# Search of crystals that contain gallium for a given band gap

Which of 12 crystals that contain gallium has a band gap of 0.89 eV, within 0.08 eV? The band gap is calculated with r2SCAN in GPAW, one candidate at a time.

For each candidate, the mean nearest-neighbour distance from earlier calculations is as follows.

| candidate | structure | mean nearest-neighbour distance (Å) |
|---|---|---|
| Al3GaSbAs3 | Pm | 2.49 |
| Al2GaSb3 | Imm2 | 2.66 |
| AlGa2N3 | I-4m2 | 1.93 |
| AlGa4As5 | Cm | 2.46 |
| AlGa2SbP2 | I-4m2 | 2.44 |
| GaCu6Bi | Pmm2 | 2.56 |
| HfZn3Ga3 | R-3m | 2.76 |
| Ga4SbAs2P | Amm2 | 2.44 |
| GaIn5Sb3As3 | Cm | 2.64 |
| Al2GaIn2SbAs4 | Cm | 2.51 |
| NaGaSe2 | I4/mcm | 2.62 |
| Ti3Ga | P6_3/mmc | 2.79 |

In earlier results for crystals that contain gallium, the band gap is mostly smaller where the mean nearest-neighbour distance is larger. Candidates are chosen accordingly.

First candidate: Al3GaSbAs3, giving 1.14 eV. Since the value is too high, the search moves to a larger mean nearest-neighbour distance: Al2GaIn2SbAs4 (2.51 Å), giving 0.87 eV. This crystal meets the target 0.89 eV within the tolerance and ends the search after two runs.